## Which of the crystals that contain potassium has the band gap on the k-point mesh we want

Among 8 crystals that contain potassium, which one has a band gap on the k-point mesh of 3.42 eV, within 0.10 eV? We calculate the band gap on the k-point mesh one candidate at a time with PBE+U in VASP 6.6.1. Gaps under 0.1 eV are given as zero.

Each candidate's formation energy is already known from earlier calculations, and the table below lists them:

```
candidate,structure,formation energy (eV/atom)
K3Cr2Co2O8,Pmmn,-1.82
K2Fe2Sn2O7,P-1,-1.77
K2Mn2O3F2,C2/m,-2.22
K4V2O5,C2/c,-2.00
KMgCrF6,Imma,-3.36
CsKMnF6,Cmcm,-2.90
K2LiCr3F12,R-3m,-3.09
K3FePtO4,Cmcm,-1.44
```

We lean on earlier results for crystals that contain potassium here, which show that those with a higher formation energy mostly have a smaller band gap on the k-point mesh.

We start with K2Mn2O3F2, and its band gap on the k-point mesh comes out as 0.00 eV. Since that is too low, KMgCrF6, with a lower formation energy of −3.36 eV/atom, is next. Result: 3.46 eV. So the search stops here, since this crystal is the one we were after, found after two runs.